The question is which of 10 crystals that contain ruthenium has a formation energy of -0.516 eV/atom, within 0.080 eV/atom. We calculate the formation energy with WC in SIESTA 5.4.2, one candidate at a time. For each candidate we already know the mean atomic mass, as shown below.

| candidate | mean atomic mass (u) |
|---|---|
| MnRuO3 (R3c) | 40.8 |
| Sc2FeRuO6 (R3) | 34.3 |
| NbRuO4 (Cmmm) | 43.0 |
| NiCu2Ru (P4/mmm) | 71.7 |
| TaCuRhRu (P4mm) | 112.1 |
| NaCu3Ru2S6 (C2/m) | 50.7 |
| Zr2RuN3 (P-3m1) | 54.3 |
| RuS2 (rutile) | 55.1 |
| Ru5Mo (P-3m1) | 100.2 |
| Ti2Al2Ni2CuRu (P4mm) | 54.0 |

Earlier results for crystals that contain ruthenium show that those with a higher mean atomic mass mostly have a higher formation energy. We use this to guide the choice of candidates. For the first candidate, NbRuO4, the result is -1.958 eV/atom. That is too low, so the next candidate should have a higher mean atomic mass. We chose NiCu2Ru, whose mean atomic mass is 71.7 u, and it gives 0.319 eV/atom. A straight line through the last two results puts the target at a mean atomic mass of about 61.2 u. Of the remaining candidates, RuS2 (55.1 u) comes nearest, and it gives -0.501 eV/atom. With this value inside the tolerance, the search is complete and this crystal is the answer.